## The biaxial strain in the (001) plane at which Ge2N2O (Cmc2_1) reaches a set band gap

This section looks for the biaxial strain in the (001) plane that gives Ge2N2O (Cmc2_1) a band gap of 4.913 eV, within 0.020 eV. All runs use GLLB-SC in GPAW 26.7.0. The structures used here come from an earlier relaxation with PBEsol. Calculations are available only at -1.6, -0.8, 0, +0.8 and +1.6 %.

At 0 %, the first run gives 4.741 eV. The target is higher than this. To learn which way to go, a second run is made at +0.8 %. It yields 4.634 eV.

A straight line through the last two runs reaches the target at about -1.29 %. The nearest available setting is -1.6 %. It gives 4.899 eV. The tolerance is met. The search took three runs in total.